This search fixes the share of As replaced by Sb for which Al4AsP3 (R3m) reaches a volume per atom of 21.95 Å³, give or take 0.04 Å³. Calculations: GFN1-xTB, tblite. The setup allows runs at 0, 33.3, 66.7 and 100 % and at no other settings.

We start at 100 % and get 22.19 Å³.

The value from the first run, at an end of the range, is too high. The search therefore continues on the remaining side with 66.7 %, and the result is 21.95 Å³. This is within the tolerance, so the search stops here.